## Identification of a crystal of prescribed band gap among crystals that contain indium

A band gap of 1.990 eV, to within 0.100 eV, is sought among 15 crystals that contain indium. One candidate at a time is calculated with mBJ in VASP. Structural relaxation was carried out in advance with r2SCAN.

The candidates are listed below together with their known mean atomic mass.

| candidate | structure | mean atomic mass (u) |
|---|---|---|
| Ba2TaInO6 | Fm-3m | 66.6 |
| In4SbAsP2 | Pm | 89.7 |
| Al2GaInO6 | Cm | 33.5 |
| YInCd2O5 | P6_3/mmc | 56.5 |
| Al2InSb3 | Imm2 | 89.0 |
| InAsS4 | I-4 | 53.0 |
| InCdSbS | R3m | 95.3 |
| YAlIn2N4 | Pmm2 | 50.2 |
| AlIn3N4 | Pm | 53.4 |
| YSc4InN6 | P2/m | 39.0 |
| GaIn2As3 | Imm2 | 87.4 |
| LaYIn2O6 | P3m1 | 55.3 |
| Al2GaInSb4 | P-42m | 90.7 |
| Sc3Al2InN6 | Pmm2 | 32.3 |
| GaIn4Sb5 | I-4 | 113.8 |

Among crystals that contain indium, those with a higher mean atomic mass have mostly been found to have a smaller band gap. The choice is guided accordingly.

The first crystal calculated is YSc4InN6, with a band gap of 1.498 eV.

Since the result is too low, a lower mean atomic mass is required. The candidate Sc3Al2InN6 (32.3 u) gives 1.958 eV.

The search is ended here, since this crystal is the one sought. It was found after two runs.